A target band gap: choosing among crystals of space group C2

Which of 8 crystals of space group C2 has a band gap of 2.214 eV, within 0.200 eV? We calculate the band gap for one candidate at a time, with RPBE in GPAW. Before these calculations, the structures had been relaxed with a different method, PBEsol. The mean atomic mass of every candidate is already known:

```
candidate   mean atomic mass (u)
LuYMg                       96.1
GeSnO4                      42.6
Cu2SeO                      55.5
GaAlN2                      31.2
LaYTaNbO8                   52.5
In2Au2S3O3                  76.8
Si2GeO6                     25.0
HfSiGe2O8                   40.0
```

Earlier results show a rule for crystals of space group C2: if the mean atomic mass is higher, the band gap is mostly smaller. The choice follows this rule.

We start with LuYMg. Its band gap comes out as 0.000 eV. This lies below the target. A crystal with a lower mean atomic mass comes next, namely In2Au2S3O3 (76.8 u), and the result is 0.488 eV. That is too low, so the next crystal should have a lower mean atomic mass: Cu2SeO, with 55.5 u. It gives 0.000 eV. The rule of thumb fails for Cu2SeO: its result moved away from the target. The mean atomic mass is not the whole story, so we go on. Since the value is too low, the next candidate has a lower mean atomic mass: GaAlN2 with 31.2 u, giving 2.283 eV. That is close enough to the target of 2.214 eV, so this crystal is the answer.